For BiSbTe3 (P2_1/m), we look for the biaxial strain in the (001) plane that brings the density to 7.231 g/cm³, within 0.006 g/cm³. The runs are done with PBE+D3(BJ) in VASP. Runs can only be done at -1, -0.5, 0, +0.5 and +1 %. Nothing in between is available.

A first run at 0 % gives a value of 7.167 g/cm³.

So far the result is too low. It is known that stretching a crystal usually lowers its density. This points to -1 % as the next setting, and it gives 7.229 g/cm³.

After two runs, the setting -1 % gives 7.229 g/cm³ and meets the target.